# Picking a crystal with a given band gap from crystals that contain lithium

Using mBJ in VASP, we calculate the band gap of 8 crystals that contain lithium one by one until one comes within 0.080 eV of 2.580 eV. Before these calculations, all structures were relaxed with r2SCAN.

Known mean atomic mass of the candidates:

| candidate | structure | mean atomic mass (u) |
|---|---|---|
| Li2BeSnS4 | I-4 | 33.73 |
| NaLiTa2O6 | R32 | 48.78 |
| LiSbO3 | R-3 | 35.34 |
| Li2TaNbO6 | R3 | 38.37 |
| Li2BiSbO4 | Pmma | 51.08 |
| Li2GaBiO4 | P-3m1 | 44.57 |
| LiGaTe2 | I-42d | 82.97 |
| Li2La2Si3O10 | I4/mmm | 31.53 |

To choose among the candidates, we lean on earlier results for crystals that contain lithium. In those, a higher mean atomic mass mostly came with a smaller band gap.

1. Our first calculation is for Li2BeSnS4. The result is 3.519 eV.
2. To bring the value down, we choose a crystal with a higher mean atomic mass, namely Li2GaBiO4 (44.57 u). The result is 2.530 eV.

This is close enough to the target of 2.580 eV, so the search ends with this crystal after two runs.